**Finding the biaxial strain in the (100) plane at which GaInAsN (Pmm2) has the desired Fermi velocity**

At what biaxial strain in the (100) plane does the Fermi velocity of GaInAsN (Pmm2) reach 3.669 ×10⁵ m/s, within 0.080 ×10⁵ m/s? This is determined by calculations with PBEsol in Quantum ESPRESSO. Runs may be made at -3, -2, -1 and 0 %. No other settings are possible.

The search begins at 0 %, with a result of 5.247 ×10⁵ m/s. The first value, obtained at the extreme setting, exceeds the target. Only one side is left open, and the next run, with -2 %, gives 3.946 ×10⁵ m/s. The direction was correct but the distance insufficient, so -3 % is tried next. It yields 3.630 ×10⁵ m/s. The result lies within the tolerance of the target value, so the search is complete after three runs.